Locating a prescribed band gap within crystals of space group Imm2 that contain sulfur

Among 9 crystals of space group Imm2 that contain sulfur, the search looks for a band gap of 2.0 eV, allowing 0.1 eV. Each candidate is calculated separately with LAK in VASP 6.6.1. The crystal structures were relaxed beforehand with PBEsol. The mean atomic mass of every candidate is already known and is listed below.

| candidate | mean atomic mass (u) |
|---|---|
| Cd3TeSeS | 96 |
| WSnTe2S2 | 104 |
| Mg2Hg3S5 | 81 |
| Mg3TeSeS | 52 |
| MgZn2S3 | 42 |
| Ga2Sb2Te4SeS | 100 |
| Hg2SnTeS2 | 119 |
| SnPb2TeS2 | 121 |
| In2Sb2Te4SeS | 109 |

Earlier results for crystals of space group Imm2 that contain sulfur show that those with a higher mean atomic mass mostly have a smaller band gap. This guides the choice of candidates. The calculation for In2Sb2Te4SeS comes first and yields 0.0 eV. Too low. A crystal with a lower mean atomic mass is chosen, Mg2Hg3S5 (81 u), and gives 1.4 eV. The value is too low. The candidate Mg3TeSeS has a lower mean atomic mass, 52 u, and its result is 2.9 eV. The search ended without a match. From the results so far and the search rule, the wanted crystal should have a mean atomic mass between 52 u and 81 u. No untried candidate lies in that range. Closest result: Mg2Hg3S5, with 1.4 eV.